Goal: a minimum direct gap of 1.16 eV (tolerance 0.10 eV) among 12 crystals that contain lutetium. Method: r2SCAN in the unnamed plane-wave code, one candidate per run.

Earlier calculations provide the formation energy for all candidates. I list them here.

| candidate | structure | formation energy (eV/atom) |
|---|---|---|
| LuYV2O8 | I-4 | −3.2535 |
| LuGa3O6 | R3 | −2.4634 |
| Lu2YN3 | Immm | −2.0368 |
| KCaLuH6 | P-6m2 | −0.4487 |
| LuBiO4 | I4_1/a | −2.1771 |
| Lu5Y2GaN8 | P4/mmm | −1.7433 |
| LuScAl2O6 | I-42m | −3.4558 |
| LaLuZr2O7 | Imma | −3.7511 |
| Li2LuInO4 | I-4m2 | −2.5495 |
| Lu2O3 | R-3c | −3.8264 |
| La2LuAl3O9 | P-3m1 | −3.5362 |
| LuTa2InO8 | P2 | −3.0719 |

Among crystals that contain lutetium, earlier results indicate that a higher formation energy usually comes with a smaller minimum direct gap. This tells me which candidate to try.

I began with Li2LuInO4, whose minimum direct gap I calculated as 3.17 eV.

To bring the value down, I picked Lu5Y2GaN8, with a higher formation energy (−1.7433 eV/atom), and got 0.51 eV.

From a straight line through the last two results, the target lies at a formation energy of about −1.9403 eV/atom. The run for Lu2YN3, the nearest remaining candidate at −2.0368 eV/atom, gave 0.92 eV.

A straight line through the last two results puts the target at a formation energy of about −2.2086 eV/atom. Of the remaining candidates, LuBiO4 comes nearest (−2.1771 eV/atom), and it gave 1.20 eV.

That matches the target of 1.16 eV within the tolerance, so this is the crystal I was after.